Calculations with PBEsol in VASP were run to find the biaxial strain in the (0001) plane that brings the volume per atom of Ba2LaTaO6 (R-3) to 16.178 Å³, within 0.030 Å³. Only the following settings are available for the runs: 0, +1, +2 and +3 %.

Starting at +3 %, the calculation yields 16.541 Å³. Because stretching a crystal usually gives it more volume, a value that is too high calls for a move toward +1 %. The run there gives 16.160 Å³.

This lies within the tolerance, and the search ends here. Between the runs, interpolation gives about +1.09 % for exactly 16.178 Å³.